The task is to find the biaxial strain in the (001) plane at which Mn4Zn5Ni (Cmmm) has a volume per atom of 12.493 Å³, within 0.009 Å³. I use PBEsol calculations in Quantum ESPRESSO for it. The available runs cover 0, +1, +2 and +3 %, with nothing in between.

The first result, at +3 %, is 12.583 Å³. The value so far is too high. Since stretching a crystal usually gives it more volume, I move to +2 %, which gives 12.498 Å³. That result is close enough to 12.493 Å³, and the search ends after two runs.